We look for the biaxial strain in the (110) plane at which the mean nearest-neighbour distance of Li2La2Ti3O10 (I4/mmm) reaches 1.970 Å, within 0.001 Å, and answer this with PBEsol calculations in VASP. At present the workflow accepts just the settings -2, -1, 0, +1 and +2 %.

At 0 %, the first calculation yields 1.976 Å.

The current value is too high, and stretching a crystal usually moves its atoms apart. The next run therefore uses -1 % and returns 1.970 Å.

This is within the tolerance, so the search ends.